Locating the biaxial strain in the (001) plane at which SnSiO4 (Cmmm) attains a given minimum direct gap

Using GPAW 26.7.0 with HSE06@PBE, we determine the biaxial strain in the (001) plane at which the minimum direct gap of SnSiO4 (Cmmm) comes to 3.535 eV, allowing a tolerance of 0.020 eV. The geometries were taken from a preceding relaxation with PBE. Runs are limited to -1.5, -0.75, 0, +0.75 and +1.5 %, and no intermediate settings are available.

The first run, at 0 %, gives 3.661 eV. As the result is too high and the direction of change is not yet known, a second calculation follows at +1.5 %. It yields 3.423 eV.

A straight line through the last two runs reaches the target at about +0.79 %. The nearest available setting is +0.75 %, which gives 3.539 eV. This lies within the tolerance, and the search is complete after three runs in total.